Here the question is at which thickness of a film with (110) faces the density of states near the Fermi level of MoSiGe (I4mm) comes to 0.587 states/eV per atom (within 0.002 states/eV per atom). Calculations with PBE in GPAW provide the answer. Runs are available at 4.6, 7, 9.3 and 11.6 Å and at no other settings.

The first run, at 11.6 Å, gives 0.580 states/eV per atom. Because the first run was already at a limit of the range and came out too low, the remaining choices all fall on one side. 9.3 Å was next in line and produced 0.586 states/eV per atom. That result lies within the tolerance, and no further runs were needed. The search took two runs in total.